## Searching films that contain oxygen for a given electron affinity

The task in this entry is to find, among 9 films that contain oxygen, one whose electron affinity is 4.205 eV within 0.100 eV. Each candidate is calculated separately with HSE06+D3(BJ) in VASP. The structures used here had been relaxed beforehand with PBEsol, not with the method of the calculations themselves.

From earlier calculations, the candidates have the band gaps shown here.

```
candidate,crystal structure,film,band gap (eV)
LaCO(010),C2/m,7.9 Å,4.23
Ga2O3(100),–,"12 Å, Ga at the surface",4.05
Bi2SeO2(101),I4/mmm,11.1 Å,2.09
MgSnO2(010),P2_1/m,3.5 Å,2.77
SrCaO2(11-20),P-6m2,5.1 Å,1.77
Ag2O(111),–,"11 Å, O at the surface",1.50
Sn3S2O4(001),–,"8 Å, S at the surface",1.73
Sn3Se2O4(001),–,"8 Å, Se at the surface",1.38
MgO(11-20),wurtzite,6.6 Å,4.56
```

Among films that contain oxygen, a larger band gap has mostly gone with a smaller electron affinity in earlier results. I let this guide which candidate to try.

Beginning with Bi2SeO2(101), I get 2.963 eV. Too low. I therefore pick Ag2O(111), whose band gap is smaller at 1.50 eV, and obtain 4.236 eV. This crystal meets the target of 4.205 eV, so the search ends here.